This search varies the biaxial strain in the (001) plane for Ga3AlN4 (P-43m). The target band gap is 3.692 eV, within 0.010 eV. Each run is a calculation with GLLB-SC in GPAW. The structures used here come from a relaxation with PBEsol. That step came first. The available settings are -0.8, 0, +0.8 and +1.6 %. No other setting can be run.

Start at 0 %. The run gives 3.822 eV. This is too high. The direction is not yet known, so a second run is made at -0.8 %. It gives 3.864 eV. This moved away from the target. Going the other way, to +0.8 %, gives 3.697 eV. The result is close enough to the target. No further run is needed.

Each run described above appears in the table, in the order in which it was made.

```
strain (%)  band gap (eV)
0                   3.822
-0.8                3.864
0.8                 3.697
```